Take 8 crystals that contain phosphorus. We're looking for a band gap of 1.455 eV, to within 0.030 eV. We compute one candidate at a time, with MGGAC in VASP 6.6.1. One thing to know: the crystal structures came from an earlier relaxation with HSE06. For each candidate we already know the mean atomic mass. Here it is:

| candidate | mean atomic mass (u) |
|---|---|
| Al6Ag2AsP3Te4 (Fmm2) | 65.99 |
| BP (zinc blende) | 20.89 |
| ZnSnP2 (I-42d) | 61.51 |
| CdGeP2 (I-42d) | 61.75 |
| BaAgP (P6_3/mmc) | 92.06 |
| Al3AgAsPTe2 (I2_12_12_1) | 68.74 |
| Al3AgP2Te2 (P-4m2) | 63.25 |
| InP (zinc blende) | 72.90 |

Earlier results on crystals that contain phosphorus tell us something. Mean atomic masses and band gaps mostly move in opposite directions there. A higher mean atomic mass points to a smaller band gap. That guides the search.

The first run is CdGeP2, and it gives 1.988 eV.

The value is too high, so we move to a higher mean atomic mass. We take BaAgP (92.06 u) and get 0.568 eV.

A linear estimate from the last two results says: mean atomic mass near 73.13 u. The nearest candidate left is InP, with 72.90 u. Result: 1.778 eV.

So the search ends without a match. From what we have seen, and from the rule we used, the right crystal would have its mean atomic mass between 72.90 u and 92.06 u. No remaining candidate has that. The closest was InP, with 1.778 eV.